This search asks which share of Si replaced by C gives Si (diamond) a bulk modulus of 176.25 GPa, with a tolerance of 30.00 GPa. The answer comes from a series of calculations with PBEsol in VASP 6.6.1. Only 0, 12.5, 62.5, 87.5 and 100 % are available as settings for the runs, and any answer must be chosen from among them.

A first run at 0 % gives us 93.75 GPa.

Since the first run sat at the edge of the available settings and its value was too low, all remaining candidates lie on one side. Of these, 12.5 % comes next, and it gives 110.13 GPa.

A linear estimate from the last two runs points to roughly 63 %. The nearest setting we can use is 62.5 %, which gives 249.61 GPa.

The target 176.25 GPa lies between the results for 12.5 % and 62.5 %, which are neighbouring settings, yet neither result falls within the tolerance. The closer of the two is 12.5 %, with 110.13 GPa. A straight line between the two results would reach the target at about 36 %.